This brief records a search for the thickness of a film with (10-10) faces that brings the minimum direct gap of TiSiC2 (P6_3mc) to 1.011 eV, to within 0.020 eV, using PBE as implemented in CP2K 2026.2. All calculations start from geometries previously relaxed with PBEsol. The admissible settings are limited to 5.6, 8.4, 11.2 and 14 Å.

The search begins at 8.4 Å, which gives 0.666 eV.

Being too low, the result calls for a second run to establish the direction. At 5.6 Å, the value is 1.021 eV. With this result inside the tolerance, the search stops.